### Determination of the pressure that yields a target band gap in BaCaTi2O6 (Pm)

Calculations with r2SCAN in VASP 6.6.1 are used to find the pressure at which the band gap of BaCaTi2O6 (Pm) is 2.487 eV, within 0.005 eV. The crystal structures used here had previously been relaxed with PBEsol. Calculations can be carried out only at 0, 4, 8 and 12 GPa.

A first calculation at 4 GPa gives 2.429 eV. The value falls short of the target. Since one run does not indicate the direction of change, a second calculation is made at 0 GPa. It gives 2.490 eV. With this result inside the tolerance, the search ends. If the runs are interpolated, exactly 2.487 eV is reached at roughly 0.20 GPa.